## The pressure required for a prescribed mean nearest-neighbour distance in Ta2O5 (C2/c)

The aim is to find the pressure at which the mean nearest-neighbour distance of Ta2O5 (C2/c) equals 1.8801 Å to within 0.0005 Å. I use r2SCAN+rVV10+SOC calculations carried out with the unnamed plane-wave code. The settings available to me were 0, 3, 6 and 9 GPa, and I have no results in between.

My first run, at 3 GPa, gives 1.8869 Å.

At this point my result was too high. It is known that pressure usually brings the atoms closer together, so the next setting I chose was 9 GPa, and it yielded 1.8804 Å.

This is close enough to 1.8801 Å to meet the tolerance, and I stopped there.